# Share of Ti replaced by Zr as a control on the lattice parameter c of TiB2 (P6/mmm)

We ask at which share of Ti replaced by Zr the lattice parameter c of TiB2 (P6/mmm) reaches 3.1845 Å, within 0.0200 Å, and answer this with PET-OMAD-S calculations in UPET 0.3.1. No settings other than 0, 33.3, 66.7 and 100 % were considered in the runs.

The first run, at 100 %, gives 3.5052 Å. Starting from an end setting, the search obtained a value above the target, so only settings on the opposite side remain under consideration. Of these, 33.3 % is taken next and gives 3.3148 Å. The change was in the right direction but too small, so we go on to 0 % and obtain 3.1843 Å. This meets the target of 3.1845 Å within the tolerance, which concludes the search after three runs. Between the calculated points, exactly 3.1845 Å corresponds to roughly 0.1 %.